The task was to find the biaxial strain in the (001) plane at which the density of Mg3In3Si2 (Pm) reached 4.507 g/cm³, within 0.008 g/cm³. This was determined with PET-MAD-S 1.6 calculations in UPET 0.3.1. The available runs covered -3.6, -2.4, -1.2 and 0 %, and nothing in between or beyond.

At 0 %, the initial run yielded 4.402 g/cm³. The last result was too low. The next setting, -1.2 %, was chosen on the side indicated by the fact that stretching a crystal usually lowers its density. It gave 4.452 g/cm³.

By linear estimate from the two latest runs, the target lay near -2.5 %. The next run used -2.4 % and gave 4.507 g/cm³. That value lay within the tolerance, and the search was closed.